The question is which of 10 crystals that contain silicon has an effective hole mass of 0.63 mₑ, within 0.09 mₑ. We calculate the effective hole mass one candidate at a time with PBE in Quantum ESPRESSO 7.5. Structural relaxation was done separately and earlier, with PBEsol. The minimum direct gap for each candidate is already known from earlier calculations:

| candidate | minimum direct gap (eV) |
|---|---|
| SiGeO4 (I4_1md) | 3.094 |
| HfSi2GeO8 (Cmm2) | 2.735 |
| SiGeSn2O6 (R3) | 3.086 |
| HfPtSi (half-Heusler) | 2.188 |
| Si5SnC6 (P3m1) | 2.388 |
| Si3Ge5 (R3m) | 0.666 |
| Si4GeSn (Imm2) | 0.304 |
| SnSiO4 (I4_1/amd) | 2.326 |
| HfSiO4 (I4_1/amd) | 5.988 |
| Si2As3PO14 (P1) | 2.830 |

The choice is guided by earlier results for crystals that contain silicon, where a larger minimum direct gap usually came with a larger effective hole mass. For the first candidate, HfPtSi, the effective hole mass is 0.42 mₑ. Too low. Next is Si5SnC6, whose minimum direct gap is larger at 2.388 eV, and it gives 0.62 mₑ. This is the crystal we were looking for, so the search stops after two runs.